## Finding the biaxial strain in the (001) plane at which V2W3C2N3 (Pm) attains a chosen strain normal to the plane

Using LDA in VASP, I searched for the biaxial strain in the (001) plane at which the calculated strain normal to the plane of V2W3C2N3 (Pm) equals 1.8 % to within 0.2 %. Calculations can be carried out only at the following settings: -3, -1.5, +1.5 and +3 %.

The initial calculation at +1.5 % resulted in -0.7 %. Given that a crystal that is stretched in a plane usually gets thinner across it, and that the value so far was too low, the appropriate next setting was -3 %. At this setting I found 1.8 %. This lies within the tolerance around the target of 1.8 %, so I ended the search after two runs.